Which of 13 crystals that contain rubidium has a minimum direct gap of 2.3 eV, within 0.2 eV? To find out, we calculate the minimum direct gap with r2SCAN in VASP 6.6.1, one candidate at a time. Before these calculations, the structures had been relaxed with another method, PBE.

The mean atomic mass is already known for every candidate and is listed in the table below.

<table>
<tr><th>candidate</th><th>structure</th><th>mean atomic mass (u)</th></tr>
<tr><td>Rb5AgSe3</td><td>P-62m</td><td>86</td></tr>
<tr><td>Rb5NaSe3</td><td>P-62m</td><td>76</td></tr>
<tr><td>RbLiNb2O6</td><td>R3</td><td>37</td></tr>
<tr><td>CsRbClF</td><td>P4mm</td><td>68</td></tr>
<tr><td>RbBiP2Se6</td><td>P2_1</td><td>83</td></tr>
<tr><td>RbPb2IO6</td><td>Fm-3m</td><td>72</td></tr>
<tr><td>Rb2SrPbBr6</td><td>P2_1/c</td><td>95</td></tr>
<tr><td>Rb2SnI6</td><td>Fm-3m</td><td>117</td></tr>
<tr><td>Rb2SnF6</td><td>P-3m1</td><td>45</td></tr>
<tr><td>Rb2SnCl6</td><td>Fm-3m</td><td>56</td></tr>
<tr><td>Rb2O</td><td>R-3m</td><td>62</td></tr>
<tr><td>Rb2SnBr6</td><td>Fm-3m</td><td>85</td></tr>
<tr><td>RbLaO2</td><td>R-3m</td><td>64</td></tr>
</table>

Among crystals that contain rubidium, earlier results show that the minimum direct gap is mostly smaller when the mean atomic mass is higher. This guided which candidate we tried.

The calculation for Rb5AgSe3, the first candidate, gives 1.3 eV.

The result is below the target. Following the rule of thumb, we turn to a lower mean atomic mass and try Rb5NaSe3 (76 u), which gives 1.5 eV.

Since we are below the target, we look for a lower mean atomic mass. For CsRbClF it is 68 u, and the result is 5.4 eV.

A straight line through the last two results puts the target at a mean atomic mass of about 74 u. Of the candidates left, RbPb2IO6 comes nearest, with 72 u, and it gives 2.3 eV.

With this result the crystal meets the requirement, and the search stops.